Calculations with SevenNet-l3i5 in SevenNet 0.13.0 are used to find the biaxial strain in the (010) plane at which Ga3InO6 (Cm) has a volume per atom of 11.900 Å³, within 0.020 Å³. Runs are restricted to -1, 0, +1 and +2 %.

A value of 11.729 Å³ results from the initial run at −1 %. Because stretching a crystal usually gives it more volume, and the value so far is too low, the search was moved to 0 %. A value of 11.890 Å³ was found. The tolerance is met, and the search is concluded after two runs.